Target: volume per atom of GaN (wurtzite) equal to 11.81 Å³, tolerance 0.02 Å³. Variable: strain along [1-100] under uniaxial stress. Method: PET-OMat-S. Program: UPET 0.3.1. Runs are available only at the following settings: -3, -1.5, 0, +1.5 and +3 %.

The initial calculation at +3 % yields 11.96 Å³.

As stretching a crystal usually gives it more volume, a value that is too high indicates on which side to continue. The next run uses 0 % and yields 11.75 Å³.

The last two results, joined by a straight line, put the target near +0.9 %. The run is made at +1.5 %, the closest available setting, and gives 11.86 Å³.

The search ends without a setting that satisfies the tolerance. Adjacent settings 0 % and +1.5 % bracket the target of 11.81 Å³, but both miss it by more than the tolerance. +1.5 % comes closest, with 11.86 Å³. By linear interpolation, the target would be reached at about +0.8 %.

The following table lists the runs above in the order in which they were made.

```
strain (%)  volume per atom (Å³)
3                          11.96
0                          11.75
1.5                        11.86
```